## A search over biaxial strain in the (10-10) plane for a chosen density of AlB2 (P6/mmm)

The aim was to find the biaxial strain in the (10-10) plane at which the density of AlB2 (P6/mmm) reached 3.03 g/cm³, within 0.01 g/cm³. This was done with WC calculations in SIESTA 5.4.2. The calculations were restricted to the settings 0, +0.75, +1.5 and +2.25 %, and no other values were accessible.

The search began at 0 %, which gave 3.12 g/cm³. At this stage the result was too high. It is known that stretching a crystal usually lowers its density, so the search moved to +0.75 %. There the value was 3.07 g/cm³. Drawing a straight line through the last two results placed the target near +1.35 %. The closest setting available was +1.5 %, and it gave 3.03 g/cm³. At +1.5 % the result, 3.03 g/cm³, met the target, so no further runs were needed beyond these three runs.